The aim is to find the strain along [001] under uniaxial stress at which Co2Cu2Ag (C2/m) has a mean nearest-neighbour distance of 2.477 Å, within 0.002 Å. The runs use PBEsol in VASP. Calculations are available only at -2, -1, 0, +1 and +2 %.

The search starts at 0 %. This gives 2.494 Å. The value is above the target. The direction is not yet known, so a second run follows at -1 %. The result is 2.503 Å. A straight line through the last two runs reaches the target at about +1.9 %. The nearest available setting is +2 %. It gives 2.476 Å. This is within the tolerance, and the search ended.